### Determination of the biaxial strain in the (001) plane at which Hf2Au (I4/mmm) attains a specified Fermi velocity

The aim is to find the biaxial strain in the (001) plane at which Hf2Au (I4/mmm) has a Fermi velocity of 4.369 ×10⁵ m/s, to within 0.070 ×10⁵ m/s. Calculations were performed with PBE using VASP. Calculations are available only at the following settings: 0, +1.5, +3 and +4.5 %.

Starting at 0 %, the value obtained is 4.837 ×10⁵ m/s.

A value that is too high at the outermost setting leaves only one direction open. This was the outcome of the first run, and the search continued with +1.5 %, which gave 4.375 ×10⁵ m/s.

This value lies within the tolerance of the target, and the search stops after two runs.